We search 12 crystals that contain hafnium for one whose transverse speed of sound equals 2.633 km/s within 0.070 km/s. Each candidate requires a calculation with PET-OMat-S, carried out in UPET.

Values of the volume per atom from earlier calculations are available for all candidates and are listed below.

| candidate | volume per atom (Å³) |
|---|---|
| HfV2WO8 (P2) | 13.0 |
| HfCoNiSi2 (I-4m2) | 13.4 |
| Hf3Ru3BiP2 (P-6) | 16.9 |
| HfTi2CrN4 (Cmmm) | 9.9 |
| Hf2W3N5 (P-6m2) | 10.9 |
| Hf5NbN6 (P2/m) | 11.6 |
| HfTi5W2C8 (C2/m) | 10.5 |
| HfZn2Al (P4/mmm) | 16.5 |
| ZrHfTaN3 (P2_1/m) | 11.5 |
| HfSi2GeO8 (Pmmm) | 9.8 |
| HfWO4 (Pc) | 11.9 |
| ZrHf4TiN6 (C2/m) | 11.5 |

For crystals that contain hafnium, earlier results indicate that a larger volume per atom mostly goes with a lower transverse speed of sound, and the choice of candidates is guided by this. Starting with HfV2WO8, the transverse speed of sound is found to be 2.811 km/s. This is too high, so a crystal with a larger volume per atom is chosen next: HfZn2Al, with a volume per atom of 16.5 Å³. It gives 2.631 km/s. This crystal is therefore the one that was sought, and the search ends here.